**Dependence of the density of Bi2SeO2 (I4/mmm) on share of Bi replaced by Y**

For Bi2SeO2 (I4/mmm), the share of Bi replaced by Y is sought that gives a density of 8.6 g/cm³, with a tolerance of 0.2 g/cm³. All runs use r2SCAN in the unnamed plane-wave code. Calculations can be carried out at the following settings only: 0, 25, 50, 75 and 100 %.

Starting at 0 %, the calculation yields 9.4 g/cm³. The first run used an end setting of the range and its result was too high, so only settings on one side remain. The next is 25 %, which gives 8.5 g/cm³. The value is within the tolerance, which ends the search after two runs.